### KSbS2 (C2/c): thickness of a film with (001) faces required for a target minimum direct gap

Question: at which thickness of a film with (001) faces does the minimum direct gap of KSbS2 (C2/c) reach 1.678 eV, within 0.001 eV? Answered by calculations with r2SCAN in VASP 6.6.1. Geometries come from an earlier relaxation with PBE. Runs can be set up at 5.9, 8.9, 11.9 and 14.8 Å. Intermediate settings are not possible.

At 8.9 Å the first run gives 1.680 eV. Result too high, direction unknown from one point. Run at 14.8 Å gives 1.645 eV.

Target bracketed by 8.9 Å and 14.8 Å. Run at 11.9 Å gives 1.677 eV. The target was 1.678 eV, and this result is within tolerance. Done.